Finding a target minimum direct gap within crystals of two elements

One candidate at a time, LDA calculations in CP2K 2026.2 give the minimum direct gap of 11 crystals of two elements until one reaches 4.36 eV, within 0.10 eV. Structures come from an earlier relaxation with r2SCAN. Each candidate comes with a known mean atomic mass, as follows:

| candidate | structure | mean atomic mass (u) |
|---|---|---|
| Si3Ge5 | Pmm2 | 55.9 |
| TiO2 | Pnma | 26.6 |
| MgS | P6_3mc | 28.2 |
| Ge3N4 | P31c | 39.1 |
| GeC | P3m1 | 42.3 |
| Ga4Br7 | R-3m | 76.2 |
| CaSe | rock salt | 59.5 |
| AlN | zinc blende | 20.5 |
| HgP4 | P4_12_12 | 64.9 |
| In2O3 | Pbcn | 55.5 |
| TiO2 | I4_1/amd | 26.6 |

Earlier results for crystals of two elements show that a higher mean atomic mass mostly goes with a smaller minimum direct gap. This guides the choice. The first candidate is In2O3. Its minimum direct gap comes out as 0.81 eV. To bring the value up, the next candidate has a lower mean atomic mass: AlN (20.5 u). It returns 4.37 eV. This is the crystal that was looked for.